The target is an electron affinity of 4.15 eV for InAs (wurtzite), with a tolerance of 0.04 eV. The thickness of a film with (10-10) faces is varied between runs, each calculated with HSE06 in VASP 6.6.1. The structures used here are those obtained earlier by relaxation with PBE. At settings other than 3.8, 7.5, 11.3 and 15.1 Å, no runs could be done.

The search begins at 3.8 Å, where the result is 3.50 eV. The first run was made at one end of the available range of settings, and its value was too low. Only settings on one side therefore remain, and the next run, at 7.5 Å, gives 3.92 eV. The last step went in the right direction but not far enough. The next run is at 15.1 Å, further along, and gives 4.29 eV. The target falls between the values obtained at 7.5 Å and at 15.1 Å. At 11.3 Å, an intermediate setting, the result is 4.13 eV. The result therefore agrees with the target of 4.15 eV within the tolerance, and no further run is needed.